Here we search for one setting. What strain along [100] under uniaxial stress brings the transverse strain of Zn2GeSnN4 (Pc) to 0.430 %? We accept any result within 0.040 %. The runs use UPET with PET-OMat-S. Keep in mind that we cannot pick any setting we like. Runs exist for -2, -1, +1 and +2 % and nothing else.

We begin with a run at +1 %. It returns −0.203 %. So far the value is too low. Since a crystal that is stretched in one direction usually shrinks across it, the search moves to −2 %. That run gives 0.447 %. That is within the tolerance, so the search ends. If we interpolate between runs, the exact value of 0.430 % falls at about −1.92 %.